### Strain along [100] under uniaxial stress needed for a target mean nearest-neighbour distance in ZrSnPb2O6 (Pmm2)

Task: find the strain along [100] under uniaxial stress at which the mean nearest-neighbour distance of ZrSnPb2O6 (Pmm2) reaches 2.141 Å, within 0.001 Å. Calculations with PBE in CP2K 2026.2. Runs are available only at -1.5, -0.75, 0, +0.75 and +1.5 %.

At 0 %: 2.136 Å.

Value so far is too low. Since stretching a crystal usually moves its atoms apart, the next setting is +0.75 %, which gives 2.138 Å.

Estimate by straight line: +1.88 %. Next run at +1.5 %: 2.141 Å.

This is within the tolerance around the target of 2.141 Å, so the search ends here after three runs.